The question is at which biaxial strain in the (10-10) plane the band gap of SiC (P3m1) reaches 1.98 eV, within 0.01 eV. I answered it with r2SCAN calculations in VASP. For reference, the setup only allows runs at 0, +0.5, +1 and +1.5 %.

The first run, at +1 %, gives 2.04 eV. Too high. With only one point it isn't clear which way to move, so I tried 0 % next and got 2.18 eV. Going by a straight line through the previous two points, the target should be near +1.43 %. At +1.5 %, the nearest setting on offer, the result is 1.98 eV. That's within the tolerance, so the search is done.